Search over isotropic strain for a set pressure of GaCuSe2 (chalcopyrite)

The question is which isotropic strain brings the pressure of GaCuSe2 (chalcopyrite) to 12.1 GPa, within 0.2 GPa. Calculations with PBE in the unnamed plane-wave code answer it. The available settings are -5.13, -4.67, -4.51, -3.63 and +2.61 %. No others can be run.

The search starts at -5.13 %. The result is 13.9 GPa. The value so far is too high. It is known that compressing the lattice raises the pressure. This points to -4.51 %. The run there gave 11.6 GPa. A straight line through the last two results points to roughly -4.64 %. The next run uses -4.67 %, the nearest setting. It yields 12.2 GPa. The result lies within the tolerance. No further runs are needed.